Biaxial strain in the (0001) plane required for a target volume per atom of Cd7SeS6 (R3m)

At which biaxial strain in the (0001) plane does the volume per atom of Cd7SeS6 (R3m) reach 24.998 Å³, within 0.030 Å³? Calculations with PET-OMAD-S in UPET 0.3.1 answer this. Settings other than -1.5, -1, -0.5 and 0 % are not available.

The first run, at 0 %, gives 25.197 Å³.
With the value too high and given that stretching a crystal usually gives it more volume, the next run uses -1 %. It gives 24.924 Å³.
A linear estimate from the last two runs puts the target near -0.73 %. The closest setting available is -0.5 %, which gives 25.061 Å³.
Between the neighbouring settings -1 % and -0.5 %, the results pass the target 24.998 Å³ without either coming within the tolerance. Setting -0.5 % comes closest, with 25.061 Å³. By linear interpolation the target would be reached at about -0.73 %.